A target shortest interatomic distance among crystals of two elements

The goal is to find, among 10 crystals of two elements, a crystal with a shortest interatomic distance of 2.400 Å. A deviation of 0.030 Å is accepted. The shortest interatomic distance of each candidate is computed separately with PBEsol in the unnamed plane-wave code.

For every candidate, the mean atomic mass is known in advance. It is listed below.

| candidate | mean atomic mass (u) |
|---|---|
| RuB2 (Pmmn) | 40.9 |
| ZrB2 (P6/mmm) | 37.6 |
| AlCu (C2/m) | 45.3 |
| AlP (zinc blende) | 29.0 |
| BiPt (NiAs type) | 202.0 |
| Nb3Au (Pm-3n) | 118.9 |
| ScGe (Cmcm) | 58.8 |
| HfO2 (Pca2_1) | 70.2 |
| SnO (P4/nmm) | 67.4 |
| Rh2Si (Pnma) | 78.0 |

Earlier results for crystals of two elements show that those with a higher mean atomic mass mostly have a larger shortest interatomic distance. This trend guides the choice of candidates.

1. We start with RuB2. The calculation gives 1.815 Å.
2. This is too low. A crystal with a higher mean atomic mass is next: Nb3Au, with 118.9 u. It gives 2.587 Å.
3. The value is above the target. The next candidate needs a lower mean atomic mass. HfO2 has 70.2 u and gives 2.030 Å.
4. The target is higher than this result. A candidate with a higher mean atomic mass is therefore chosen. Rh2Si, at 78.0 u, gives 2.397 Å.

This is the crystal that was looked for. No further candidates need to be checked.